Search for the biaxial strain in the (001) plane that gives V6Cu2CO (P4/mmm) a target volume per atom

The question is at which biaxial strain in the (001) plane the volume per atom of V6Cu2CO (P4/mmm) reaches 12.29 Å³, within 0.03 Å³. Calculations with PBE in VASP 6.6.1 answer it. Only the settings -1.5, 0, +1.5 and +3 % are available for runs.

A first run at 0 % gives 12.07 Å³. The last result was too low. It follows from physics that stretching a crystal usually gives it more volume. The search accordingly proceeds to +3 %. The run gives 12.53 Å³. A linear estimate from the last two runs gives about +1.4 %. The closest setting available is +1.5 %. The run there gives 12.30 Å³. The condition is fulfilled. No further runs are needed.